The question addressed here is what biaxial strain in the (010) plane gives AlGa6InN8 (Pm) a mean nearest-neighbour distance of 1.9452 Å, allowing a deviation of 0.0009 Å. It is answered by calculations with PBEsol in the unnamed plane-wave code. Only the following settings can be computed: -1, -0.5, 0, +0.5 and +1 %.

A first calculation at -1 % gives a value of 1.9319 Å. The result up to this point is too low. Given that stretching a crystal usually moves its atoms apart, the setting 0 % is taken next, and it gives 1.9409 Å. The last two runs, joined by a straight line, point to approximately +0.48 %. At +0.5 %, the closest available setting, the value is 1.9451 Å. This result is close enough to the target, within the stated tolerance, and the search ends at this point.

For reference, the runs are summarised below in the order of their execution.

```
strain (%),mean nearest-neighbour distance (Å)
-1,1.9319
0,1.9409
0.5,1.9451
```